Finding the pressure that gives LiGaTe2 (I-42d) a chosen longitudinal speed of sound

The question is which pressure brings the longitudinal speed of sound of LiGaTe2 (I-42d) to 3.228 km/s within 0.008 km/s. It is answered by runs with PBEsol in VASP. The available settings are limited to 0, 0.5, 1 and 2 GPa.

The search starts at 0 GPa. The result is 3.133 km/s. The first run used an end setting. Its result is too low. So the remaining candidates all lie on one side. The run at 1 GPa comes next. It yields 3.224 km/s. This lies within the tolerance. The search ends after two runs.